Here we search for the biaxial strain in the (100) plane that gives V2GeO4F2 (Pnma) a volume per atom of 11.065 Å³, to within 0.030 Å³. The calculations are done with PBEsol, using the unnamed plane-wave code. The settings available to us are limited to -2, -1, 0, +1 and +2 %, so the search has to stay within these values.

The search starts at 0 %, where the result is 11.212 Å³. Let us use what we know from physics. The current value is too high, and stretching a crystal usually gives it more volume. That points us toward -2 %, and the calculation gives 10.956 Å³. A straight line through the last two runs reaches the target at about -1.1 %. The nearest setting available is -1 %, and it gives 11.085 Å³. This is close enough to the target of 11.065 Å³, so the search ends after three runs.